Screening crystals that contain sodium for a chosen value of elastic constant C13

The question is which of 14 crystals that contain sodium has an elastic constant C13 of 89.10 GPa to within 3.00 GPa. The elastic constant C13 is obtained candidate by candidate from PBEsol calculations in the unnamed plane-wave code. From earlier calculations, the formation energy of each candidate is already known, and the values are listed below.

```
candidate  structure  formation energy (eV/atom)
BaNaNb2O6     P4/mmm                     -2.7759
NaMnP         P4/nmm                     -0.4612
Na2BeSnS4        I-4                     -0.9036
K2Na3I5       I4/mmm                     -1.4850
BaNaTa2O6     P4/mmm                     -2.8582
BaNa2SiS4      I-42m                     -1.3495
KNaTa2O6      P4/mmm                     -2.7101
NaNbO3           R3c                     -2.5602
Na3BrCl2       P-6m2                     -1.7481
KNaAl2Te4       I422                     -0.7023
NaZnP         P6_3mc                     -0.3585
Na2AlGaS4        I-4                     -1.0979
NaCoO2          R-3m                     -1.3673
NaLiNb2O6         R3                     -2.5747
```

For crystals that contain sodium, earlier results indicate that the formation energy and the elastic constant C13 mostly move in opposite directions, with a higher formation energy going with a lower elastic constant C13. We let this guide the search.

We start with KNaAl2Te4 and obtain an elastic constant C13 of 10.15 GPa. Since the result is below the target, we turn to a crystal with a lower formation energy, namely BaNaTa2O6 (-2.8582 eV/atom). It gives 88.48 GPa. This is the crystal we were looking for, so the search ends here after two runs.